## Longitudinal speed of sound across crystals of space group Amm2 and the search for a target value

The question here is which of 9 crystals of space group Amm2 has a longitudinal speed of sound of 4.58 km/s, within 0.10 km/s. The longitudinal speed of sound is calculated with MACE-MPA-0 in MACE 0.3.16, one candidate at a time.

Here are the candidates with their mean atomic masses, which are known in advance:

```
candidate,mean atomic mass (u)
Ni2Pd3PtSi3,80
CoNi2Pd3,83
Cu6SbAsSe8,76
PdWMoSi3,78
ScZrAg5Hg,110
ScGaB2N4,24
K2TaBiO6,56
KScZr2O6,36
NiIrGe,108
```

What helps here is that, for crystals of space group Amm2, earlier results show a higher mean atomic mass mostly going with a lower longitudinal speed of sound. I picked candidates on that basis.

First came ScGaB2N4. Its longitudinal speed of sound came out at 8.35 km/s.

The result lies above the target. The next candidate was NiIrGe, with a higher mean atomic mass of 108 u, and it gave 4.58 km/s.

Since that is close enough to 4.58 km/s, this crystal is the one the search was meant to find, and the search ends after two runs.